This search asks which of 11 point defects in crystals that contain zinc has a change in volume per atom of 17.6 % to within 0.3 %. Candidates are calculated one by one with CHGNet 0.3.0, using the chgnet package. Earlier calculations give the distance to the site's neighbours for every candidate, as listed here.

| candidate | crystal structure | defect | mean distance to neighbours (Å) |
|---|---|---|---|
| ZnS | R3m | 6.67% Au | 2.50 |
| Mg4Zn3O7 | R3m | 14.3% N | 2.14 |
| ZnCO3 | R-3c | Sb-doped, cell of 30 atoms | 2.35 |
| Zn5HgTeS5 | P3m1 | Li-doped, cell of 36 atoms | 2.42 |
| Mg2ZnCdS4 | R-3m | 25% Cl | 3.05 |
| ZnSiN2 | R3m | In-doped, −1% biaxial strain in the (0001) plane, cell of 28 atoms | 2.12 |
| MnZn5Se6 | Pmm2 | Bi-doped, cell of 24 atoms | 2.78 |
| Zn2CdO3 | P6_3mc | As-doped, cell of 36 atoms | 2.56 |
| ZnN2O6 | Pa-3 | Al-doped, cell of 36 atoms | 1.92 |
| ZnAl6SnN8 | Pm | O-doped, cell of 32 atoms | 2.04 |
| MgZnMo2O8 | P2 | V-doped, cell of 24 atoms | 1.80 |

Among point defects in crystals that contain zinc, a larger distance to the site's neighbours has in earlier results mostly gone with a larger change in volume per atom, and we use this to pick the next candidate.

We start with Al-doped ZnN2O6, which gives -2.3 %. The result is below the target. Next is Bi-doped MnZn5Se6, with a larger distance to the site's neighbours of 2.78 Å, which gives 2.6 %. Too low, so we pick a larger distance to the site's neighbours. For Mg2ZnCdS4 with 25% Cl, with 3.05 Å, we get 17.8 %. This is the crystal we were after, which ends the search after three runs.